For Cs2SnPbI6 (P4/m), I need the biaxial strain in the (001) plane that brings the band gap to 1.175 eV, within 0.010 eV. The runs use HSE06@PBE in GPAW. All structures had been relaxed with PBEsol first. My choice is limited to -3, -2, -1 and 0 %.

At 0 % the result is 1.254 eV.

Since the first run sat at an extreme setting and gave too high a value, only one direction is left to search. The next run used -1 %. It gave 1.179 eV.

This is close enough to 1.175 eV. The search ends after two runs.